Energy above the bulk of ScAlO3 (P3m1) as a function of number of layers

For ScAlO3 (P3m1), which number of layers gives an energy above the bulk of 1.05 J/m²? Within 0.01 J/m² is close enough. Calculations with MACE-MPA-0+D3(BJ) in MACE will tell. The available settings are 1, 2, 3 and 4 layers. No others can be run.

The first run is at 2 layers. It gives 1.20 J/m². That is too high. One run cannot show which way to go, so we try a second setting, at 3 layers. It gives 1.24 J/m². The value moved away from the target. So we go the other way, to 1 layer. This gives 1.05 J/m². This is within the tolerance, so the search ends.